**Biaxial strain in the (110) plane and the volume per atom of W (bcc)**

We look for the biaxial strain in the (110) plane that brings the volume per atom of W (bcc) to 15.704 Å³ (tolerance 0.010 Å³), calculating with PBEsol in VASP. Runs are restricted to -1.5, -1, -0.5 and 0 %, and no other settings can be requested.

Starting at -0.5 %, the result is 15.620 Å³. So far the result is too low. It is known that stretching a crystal usually gives it more volume, so 0 % is the next setting to try. It gives 15.706 Å³. This meets the target of 15.704 Å³ within tolerance, and the search ends after two runs in total.